We look for the pressure that brings the volume per atom of GaFe6Sn (P4/mmm) to 11.6 Å³ (tolerance 0.1 Å³), calculating with PBEsol in VASP. Only the settings 0, 5, 10 and 15 GPa are available for runs.

We start at 0 GPa and obtain 12.4 Å³. Pressure lowers the volume per atom. With the value so far too high, the search continues at 10 GPa, which yields 11.8 Å³.

A straight line through the two latest runs hits the target near 13.3 GPa, so the next run is at 15 GPa. It gives 11.6 Å³. That is close enough to the target of 11.6 Å³, and no further runs are needed.

The table below lists all runs described above, in the order in which they were made.

<table>
<tr><th>pressure (GPa)</th><th>volume per atom (Å³)</th></tr>
<tr><td>0</td><td>12.4</td></tr>
<tr><td>10</td><td>11.8</td></tr>
<tr><td>15</td><td>11.6</td></tr>
</table>